For PbTiO3 (P4mm), the biaxial strain in the (001) plane is varied until the strain normal to the plane reaches -2.34 % within 0.40 %. Each run is a PBE calculation in Quantum ESPRESSO 7.5. The data set covers -2, -1, +1 and +2 % and no intermediate settings.

The first run, at +2 %, gives -4.50 %. So far the result is too low, and a crystal that is stretched in a plane usually gets thinner across it. This points to -1 % as the next setting. It gives 1.90 %.

By a linear estimate from the last two runs, the target lies at about +1.0 %. Running at +1 %, the nearest available setting, gives -2.11 %. That result is close enough to -2.34 %, and the search stops after three runs.